We search 14 crystals of space group P3m1 for a maximum atomic spin moment of 0.98 μB, within 0.10 μB. Candidates are calculated one by one with PBE in CP2K. All crystal structures had been relaxed with rev-vdW-DF2 before these calculations.

From earlier calculations, the candidates have these densities of states near the Fermi level:

```json
[
  {"candidate": "Cr2PtTe4Se2", "DOS within 0.2 eV of the Fermi level (states/eV per atom)": 0.41},
  {"candidate": "VMoSe3S", "DOS within 0.2 eV of the Fermi level (states/eV per atom)": 0.16},
  {"candidate": "VWSe2S2", "DOS within 0.2 eV of the Fermi level (states/eV per atom)": 0.23},
  {"candidate": "Ti2VSe4S2", "DOS within 0.2 eV of the Fermi level (states/eV per atom)": 0.34},
  {"candidate": "CrSbS3", "DOS within 0.2 eV of the Fermi level (states/eV per atom)": 0.43},
  {"candidate": "ReMoSeS3", "DOS within 0.2 eV of the Fermi level (states/eV per atom)": 0.48},
  {"candidate": "ReSnSe4", "DOS within 0.2 eV of the Fermi level (states/eV per atom)": 0.49},
  {"candidate": "ZrVSnSe6", "DOS within 0.2 eV of the Fermi level (states/eV per atom)": 0.37},
  {"candidate": "VSnTe3Se", "DOS within 0.2 eV of the Fermi level (states/eV per atom)": 0.42},
  {"candidate": "PdReSe2S2", "DOS within 0.2 eV of the Fermi level (states/eV per atom)": 0.95},
  {"candidate": "ZrReSnSe6", "DOS within 0.2 eV of the Fermi level (states/eV per atom)": 0.37},
  {"candidate": "FeReSe2S2", "DOS within 0.2 eV of the Fermi level (states/eV per atom)": 1.22},
  {"candidate": "TiSi2SnC2", "DOS within 0.2 eV of the Fermi level (states/eV per atom)": 0.45},
  {"candidate": "V2TeSeS2", "DOS within 0.2 eV of the Fermi level (states/eV per atom)": 0.36}
]
```

A guide for crystals of space group P3m1: when the density of states near the Fermi level is higher, the maximum atomic spin moment is mostly smaller. Earlier results show this.

Starting with VWSe2S2, we obtain 1.09 μB. We need to come down, so we choose Ti2VSe4S2, whose density of states near the Fermi level is higher, at 0.34 states/eV per atom. This gives 1.38 μB. The rule of thumb failed for Ti2VSe4S2. Its result is further from the target, so density of states near the Fermi level is not the whole story. The search continues. We need to come down, so we choose TiSi2SnC2, whose density of states near the Fermi level is higher, at 0.45 states/eV per atom. This gives 0.11 μB. Since the value is too low, the next candidate has a lower density of states near the Fermi level. That is V2TeSeS2, with 0.36 states/eV per atom. Its result is 1.08 μB. This crystal fits. No further candidate is needed.